## Finding the pressure that gives ZrHf2TiO8 (Pmm2) the desired lattice parameter b

At which pressure does the lattice parameter b of ZrHf2TiO8 (Pmm2) come to 7.047 Å, within 0.002 Å? The question was answered with PBEsol calculations carried out in Quantum ESPRESSO. Runs are available at 0, 1.5, 3 and 4.5 GPa and at no other settings, which means the setting in question can only be one of these.

A first calculation at 0 GPa yields 7.064 Å. It is known that pressure usually shortens the lattice parameters. With the current value too high, this pointed the search toward 1.5 GPa, and the run there gave 7.047 Å. This satisfies the tolerance, and the search is complete.